We wanted to find the biaxial strain in the (010) plane at which ZrHfTi2Si4 (Pm) had a volume per atom of 16.377 Å³, give or take 0.020 Å³. For that we ran SevenNet-l3i5 in SevenNet 0.13.0. Only the settings 0, +0.75, +1.5 and +2.25 % are admissible for the calculations.

The first run, at +1.5 %, gave 16.628 Å³. At this point the value was too high. We knew that stretching a crystal usually gives it more volume, so we moved to +0.75 %, which gave 16.501 Å³. The linear estimate from the last two runs put the target at about +0.02 %, so we went to 0 %, the nearest available setting. That gave 16.373 Å³. So we had hit the target within the tolerance and stopped.